At which biaxial strain in the (0001) plane does the in-plane stress of GaB5PN5 (P3m1) reach 12.7 GPa, within 1.0 GPa? Calculations with PBE in VASP answer this. Runs are available only at -2.4, -1.2, +1.2 and +2.4 %.

A first calculation at -1.2 % yields -7.3 GPa. So far the value was too low. The next setting, +1.2 %, lies on the side indicated by the fact that more stretching needs more tensile stress. Its result was 6.9 GPa. A straight line through the last two runs reaches the target at about +2.2 %. The nearest available setting, +2.4 %, gives 13.2 GPa. This meets the target of 12.7 GPa within the tolerance, and the search stops after three runs.

Below, each run appears in the order in which it was made.

```json
[
  {"strain (%)": -1.2, "in-plane stress (GPa)": -7.3},
  {"strain (%)": 1.2, "in-plane stress (GPa)": 6.9},
  {"strain (%)": 2.4, "in-plane stress (GPa)": 13.2}
]
```